Which of 11 crystals that contain gold has a density of states near the Fermi level of 0.47 states/eV per atom, within 0.02 states/eV per atom? The density of states near the Fermi level is calculated for one candidate at a time, with AM05 in SIESTA. The crystal structures had been relaxed with r2SCAN before these calculations. Known values of the mean atomic mass for the candidates are given in the following table.

```
candidate           mean atomic mass (u)
InNi3Au3Sn (Pmm2)                 125.06
NiCuAu2Sn4 (C2/m)                 123.88
Co3Au3Sn2 (R-3m)                  125.64
Ni3Au3Sn2 (R-3m)                  125.55
MnAu2Sn (Heusler)                 141.90
AuPd2Sn (Heusler)                 132.13
AgAu3 (Cu3Au type)                174.69
TiAu (P4/nmm)                     122.42
Au3Pd3Sn2 (R-3m)                  143.45
Ag3Au3Sn2 (R-3m)                  143.99
AuSn8Sb (C222)                    126.84
```

Earlier results for crystals that contain gold show that those with a higher mean atomic mass mostly have a lower density of states near the Fermi level. This was used to guide the choice of candidates.

First, Ag3Au3Sn2 is calculated, giving a density of states near the Fermi level of 0.24 states/eV per atom. Since the value is too low, a candidate with a lower mean atomic mass is chosen. AuSn8Sb (126.84 u) gives 0.47 states/eV per atom. The target of 0.47 states/eV per atom is matched within the tolerance by this crystal, and the search was closed after two runs.